For 9 crystals of the NiAs type that contain tellurium I look for a shear modulus of 6.9 GPa, allowing 1.0 GPa. The shear modulus is calculated in UPET 0.3.1 with PET-OMAD-S, one candidate after another.

The volume per atom of each candidate is known from earlier calculations and is listed below.

```
candidate	volume per atom (Å³)
NiTe	17.91
RhTe	19.69
CdTe	27.40
GeTe	26.16
PdTe	21.14
ScTe	24.54
SnTe	31.59
HgTe	27.54
YTe	28.25
```

Earlier results for crystals of the NiAs type that contain tellurium show that those with a larger volume per atom mostly have a lower shear modulus, and I use this to guide the choice. PdTe comes first and gives 24.1 GPa. Too high. I therefore pick HgTe, whose volume per atom is larger at 27.54 Å³, and obtain 5.2 GPa. A straight line through the last two results puts the target at a volume per atom of about 26.96 Å³. Of the candidates left, CdTe comes nearest with 27.40 Å³, and it gives 7.0 GPa. This is the crystal I was looking for.